A target minimum direct gap among crystals of space group R-3m

Aim: among 13 crystals of space group R-3m, find one with a minimum direct gap of 2.485 eV, within 0.090 eV. Candidates are calculated one by one with WC in SIESTA 5.4.2.

Each candidate has a known formation energy from earlier calculations. They are as follows.

| candidate | formation energy (eV/atom) |
|---|---|
| Pb8TeSeS6 | -0.59 |
| KBiO2 | -1.42 |
| RbBiO2 | -1.39 |
| BP | -0.36 |
| Na4HgAs2 | -0.42 |
| Na4LiF5 | -2.82 |
| ScAlN2 | -1.88 |
| NaBiO2 | -1.38 |
| Sc5Ga2N7 | -1.75 |
| BaPbF6 | -2.77 |
| CaHgO2 | -1.88 |
| Pb5Se2S3 | -0.62 |
| HfSn3S8 | -0.74 |

For crystals of space group R-3m, earlier results link a higher formation energy with a smaller minimum direct gap in most cases. That trend steers the choice of candidate.

First candidate: Pb5Se2S3. It gives 0.325 eV. Too low. The next candidate should have a lower formation energy, so Sc5Ga2N7 (-1.75 eV/atom) is tried. It gives 1.297 eV. Since the value is too low, BaPbF6 is chosen for its lower formation energy of -2.77 eV/atom. Its result is 2.419 eV. This is the crystal that was looked for, so the search ends here.